**Using thickness of a film with (10-10) faces to adjust the surface energy of AlInCu2O4 (P-3m1)**

The question is this. At which thickness of a film with (10-10) faces does the surface energy of AlInCu2O4 (P-3m1) reach 0.926 J/m², within 0.010 J/m²? We answer it with calculations using r2SCAN+rVV10 in the unnamed code. Only a fixed set of settings can be run: 5.4, 8.1, 10.8 and 13.5 Å.

A first calculation at 13.5 Å gives 0.714 J/m². The opening run, at one extreme of the settings, fell short of the target. Because of this, only settings on one side are left. We try 8.1 Å next and obtain 0.887 J/m². The last step went the right way but not far enough. The next run goes further, to 5.4 Å, and gives 0.930 J/m². This is within the tolerance of the target, so the search ends after three runs.